The question is which of 11 crystals that contain zinc reaches an elastic constant C44 of 22.1 GPa, within 2.0 GPa. Candidates are calculated one after another using SevenNet-0 in SevenNet 0.13.0. Each candidate and its volume per atom, computed earlier:

| candidate | structure | volume per atom (Å³) |
|---|---|---|
| Zr6ZnPd | Pm-3 | 20.8 |
| MgZn6CdS8 | P-42m | 21.3 |
| ZnAl2S4 | spinel | 18.4 |
| ZnGa4CdO8 | F-43m | 11.4 |
| ZnAg2PbS4 | I-42m | 24.3 |
| Zn5HgSe2S4 | P3m1 | 22.4 |
| ZnCd2HgS4 | P3m1 | 24.9 |
| CaZnO2 | I4_1/amd | 12.2 |
| Li3ZnSn | R3m | 17.0 |
| Zn4Se3S | P-43m | 22.8 |
| Zn2PdPt | P4/mmm | 14.6 |

Guide for the choice: in earlier results for crystals that contain zinc, volume per atom and elastic constant C44 mostly move in opposite directions, a larger volume per atom with a lower elastic constant C44. Starting with CaZnO2: 40.0 GPa. That is too high, so the next candidate should have a larger volume per atom: Li3ZnSn, with 17.0 Å³, which gives 6.0 GPa. Linear estimate from the last two results: a volume per atom of about 14.7 Å³. Next is Zn2PdPt (14.6 Å³), the closest left, with 39.4 GPa. Nothing found after three runs. Going by the results and the search rule, the volume per atom sought lies between 14.6 Å³ and 17.0 Å³. No remaining candidate sits in that interval. The nearest result was that of Li3ZnSn, 6.0 GPa.